The question is at which strain along [11-20] under uniaxial stress the minimum direct gap of LiNbO2 (P6_3/mmc) reaches 2.41 eV, within 0.01 eV. Calculations with HSE06 in the unnamed code answer it. The structures used here come from an earlier relaxation with r2SCAN. Each run must use one of the settings -3, -2, -1 and 0 %.

Starting at -2 % gives a value of 2.27 eV. This is too low. One run does not show which way to go. A second run at -3 % gives 2.21 eV. By a linear estimate, the target lies near +0.3 %. The next run uses 0 %, which is nearest. It gives 2.41 eV. The result matches the target of 2.41 eV within the tolerance. The search stops after three runs.